### Picking one of the crystals that contain silicon to match a density

Target: density equal to 3.05 g/cm³ within 0.20 g/cm³, among 9 crystals that contain silicon. Method PBEsol, code VASP 6.6.1, one candidate per run. For guidance, the known mean atomic mass of every candidate is listed below.

\begin{tabular}{lrr}
\hline
candidate & structure & mean atomic mass (u) \\
\hline
SiGe2PbO8 & Cmmm & 42 \\
ZrNb3Si4 & Pm & 60 \\
Si7Sn9 & Pm & 79 \\
Si3Sn4C9 & P3m1 & 42 \\
ZrWSiC & R3m & 79 \\
LiNi2Si & Heusler & 38 \\
CoPt5Si2Ge & Amm2 & 129 \\
Al2Si & P6\_222 & 27 \\
Li2CdSiO4 & Pmm2 & 27 \\
\hline
\end{tabular}

The choice is guided by earlier results for crystals that contain silicon, where a higher mean atomic mass mostly came with a higher density.

First candidate: Si3Sn4C9, with a density of 5.39 g/cm³. Too high, so next a crystal with a lower mean atomic mass: Al2Si (27 u), which gives 2.92 g/cm³. That is close enough to 3.05 g/cm³ to be within the tolerance, so this crystal is the one sought.